Which of 10 crystals that contain zinc has a density of states near the Fermi level of 0.307 states/eV per atom, within 0.030 states/eV per atom? The density of states near the Fermi level is calculated with MS2 in VASP, one candidate at a time. Earlier calculations already give the volume per atom of each candidate:

<table>
<tr><th>candidate</th><th>structure</th><th>volume per atom (Å³)</th></tr>
<tr><td>MnZn</td><td>CsCl type</td><td>12.8</td></tr>
<tr><td>ZnNi</td><td>P4/mmm</td><td>11.4</td></tr>
<tr><td>ZnPb3</td><td>P6_3/mmc</td><td>26.4</td></tr>
<tr><td>ZnSn3</td><td>P6_3/mmc</td><td>23.4</td></tr>
<tr><td>ZrZn2</td><td>cubic Laves</td><td>16.2</td></tr>
<tr><td>ZnPd</td><td>P4/mmm</td><td>13.7</td></tr>
<tr><td>ZnPt</td><td>P4/mmm</td><td>13.9</td></tr>
<tr><td>LaZn</td><td>CsCl type</td><td>25.4</td></tr>
<tr><td>YZn</td><td>CsCl type</td><td>22.3</td></tr>
<tr><td>LiZn</td><td>P4/mmm</td><td>13.8</td></tr>
</table>

The choice is guided by a trend seen earlier for crystals that contain zinc: those with a larger volume per atom tend to have a higher density of states near the Fermi level. Candidate one is YZn, and it gives 1.043 states/eV per atom. Too high, so the next pick has a smaller volume per atom. That is ZnNi, at 11.4 Å³, and it comes out at 0.317 states/eV per atom. That matches 0.307 states/eV per atom closely enough, so this crystal is the one.